# Finding the thickness of a film with (11-20) faces at which ZrMoN2 (P-6m2) reaches a given work function

Aim: find the thickness of a film with (11-20) faces at which ZrMoN2 (P-6m2) has a work function of 3.825 eV (tolerance 0.004 eV). Method: PBEsol, run in Quantum ESPRESSO. Possible settings for the runs: 4.4, 5.9, 7.3 and 8.8 Å only.

The first calculation, at 5.9 Å, comes out at 3.760 eV. That is below the target. With only one point the direction is unclear, so a second run at 4.4 Å, giving 3.673 eV.

The value moved the wrong way. Switched to the opposite side, 7.3 Å, which gives 3.826 eV. Inside the tolerance, so search finished. Total: three runs.